# Screening crystals that contain selenium for a set value of band gap

Among 11 crystals that contain selenium, one is sought whose band gap equals 0.9 eV to within 0.1 eV. Candidates are calculated one by one with GLLB-SC in GPAW. The crystal structures were relaxed beforehand with PBE+D3(BJ). For all candidates, the mean atomic mass is known in advance. The values are as follows.

| candidate | structure | mean atomic mass (u) |
|---|---|---|
| YInSe2S | R3m | 78.75 |
| HfSeS | P-3m1 | 96.51 |
| Ga8Se7S | P3m1 | 71.42 |
| Sb2Te2Se | Pm | 115.54 |
| ZrHfSe4 | P2_1/m | 97.60 |
| MoTeSe | P-3m1 | 100.84 |
| Mo2Se3S | Pmn2_1 | 76.81 |
| BiSbSe2Br2 | P2_1/m | 108.08 |
| Ga2SeS | R3m | 62.62 |
| Mo4Se7S | Cm | 80.72 |
| Ga2In6Se5S3 | P3m1 | 82.46 |

Among crystals that contain selenium, a higher mean atomic mass has mostly gone with a smaller band gap in earlier results. The choice of candidates follows this. Starting with MoTeSe, the result is 0.6 eV. Since the value is too low, the search moves to a lower mean atomic mass. ZrHfSe4, with 97.60 u, gives 0.7 eV. A straight line through the two most recent points reaches the target at a mean atomic mass of roughly 91.12 u. The nearest candidate left is HfSeS, at 96.51 u, and its result is 1.3 eV. No crystal was found. The mean atomic mass sought lies between 96.51 u and 97.60 u, according to the results obtained and the rule that directed the search. There is no untried candidate within these bounds. Of the crystals computed in three runs, ZrHfSe4 came closest, with 0.7 eV.